## Choosing the strain along [100] under uniaxial stress for a set minimum direct gap in Ta2O5 (Cmmm)

The question is which strain along [100] under uniaxial stress brings the minimum direct gap of Ta2O5 (Cmmm) to 2.78 eV within 0.01 eV. It is answered by runs with PBE in GPAW 26.7.0. The geometries come from an earlier relaxation with r2SCAN. The available settings are limited to -0.8, 0, +0.8 and +1.6 %.

A first calculation at 0 % yields 2.84 eV. The value is too high. A single run gives no direction, so the next try is at -0.8 %. The result is 2.87 eV. Joined by a straight line, the last two runs reach the target at about +1.60 %. So the next run is at +1.6 %, the nearest setting available. It gives 2.78 eV. This meets the target of 2.78 eV. The search took three runs.